**Selecting among crystals that contain sulfur by band gap**

To find a crystal among 17 crystals that contain sulfur with a band gap of 3.3 eV to within 0.1 eV, sequential HSE06 calculations were carried out in the unnamed plane-wave code.

Earlier calculations had provided the formation energy for every candidate, as summarised in the following table.

| candidate | structure | formation energy (eV/atom) |
|---|---|---|
| InAgSeS | R3m | -0.4463 |
| AlWS4 | C2/m | -0.7033 |
| Ca6SeS5 | P-62m | -2.2155 |
| GaCuS2 | R-3m | -0.5192 |
| Zn2HgS3 | I2_12_12_1 | -0.5460 |
| Ca5SeS4 | C2/m | -2.3012 |
| GaInAu2S4 | I-4 | -0.4164 |
| Ag2GeTeS2 | Imm2 | -0.2605 |
| CdCu2SnS4 | I-42m | -0.5456 |
| MgHgS2 | Cm | -0.9070 |
| W2SO5 | P4mm | -1.7618 |
| Sc3Sb2S | P-3m1 | -1.3866 |
| MgCdS2 | Cm | -1.1783 |
| Al2GaAg3S6 | P31m | -0.7150 |
| LiInS2 | I-42d | -1.0775 |
| BaW2S6 | C2/m | -0.9008 |
| Ca2SF2 | P-3m1 | -3.3444 |

Candidates were chosen according to earlier findings for crystals that contain sulfur, in which a higher formation energy mostly accompanied a smaller band gap. The calculation for BaW2S6, the first candidate, yielded 1.3 eV. As the result was too low, Ca5SeS4 followed, with a lower formation energy of -2.3012 eV/atom. It gave 3.2 eV. The search among crystals ended here, as this candidate matched the target within the tolerance.